For Ga2AsP (P3m1), the share of Ga replaced by Al is sought at which the band gap amounts to 2.193 eV, with a tolerance of 0.040 eV. Calculations with r2SCANh in the unnamed plane-wave code serve to find it. The crystal structures had been relaxed beforehand with PBE. The settings open to calculation are restricted to 0, 33.3, 50, 83.3 and 100 %.

The starting point is 100 %, for which 2.545 eV is found. A value that is too high was obtained in the first run, which used the end point of the range of settings. The remaining settings all lie on one side of it, and 50 % is taken next. It gives 2.079 eV. As the target lies between the results for 50 % and 100 %, the setting 83.3 % is taken in between, where 2.175 eV is obtained. The tolerance is thereby met, and no further runs are needed. Interpolated between the runs, the setting for exactly 2.193 eV is about 84.1 %.

The following table records all of the runs described above, in chronological order.

| share replaced (%) | band gap (eV) |
|---|---|
| 100 | 2.545 |
| 50 | 2.079 |
| 83.3 | 2.175 |